Searching crystals of space group P4/mmm for a target Young's modulus

This section identifies which of 8 crystals of space group P4/mmm has a Young's modulus of 271 GPa, within 9 GPa. We calculated candidates one by one with PBE in CP2K.

Earlier calculations provide the volume per atom for all candidates. The table lists them.

```
candidate  volume per atom (Å³)
NiW                        13.4
Tl2ICl                     41.0
SrZrSeO2                   19.4
BaPbO2                     20.5
CaZrSeO2                   18.9
Li2BrCl                    19.3
BaZrSeO2                   20.3
ZrTiC2                     11.8
```

The choice of candidates followed a trend from earlier results for crystals of space group P4/mmm. In these, the Young's modulus mostly falls as the volume per atom rises. CaZrSeO2 was calculated first. It gives 144 GPa. To raise the result, we chose ZrTiC2, whose volume per atom is smaller (11.8 Å³). This gives 398 GPa. A straight line through the last two results puts the target at a volume per atom of about 15.3 Å³. Of the remaining candidates, NiW comes nearest (13.4 Å³). It gives 275 GPa. The result is within the tolerance, so the search ends with this crystal after three runs.